**Search over biaxial strain in the (0001) plane for a target mean nearest-neighbour distance of WMoS4 (P-6m2)**

The task is to find the biaxial strain in the (0001) plane at which WMoS4 (P-6m2) has a mean nearest-neighbour distance of 2.404 Å, within 0.001 Å. The calculations use LDA in SIESTA. Results can be obtained at -2, -1, 0, +1 and +2 % only.

At 0 %, the first calculation gives 2.391 Å. So far the value is too low. It is known that stretching a crystal usually moves its atoms apart. This points to +1 % as the next setting. The result is 2.397 Å.

Joined by a straight line, the last two runs reach the target at about +2.2 %. So the next run is at +2 %, the nearest setting available. It gives 2.404 Å. This matches the target of 2.404 Å within the tolerance. The search stops here.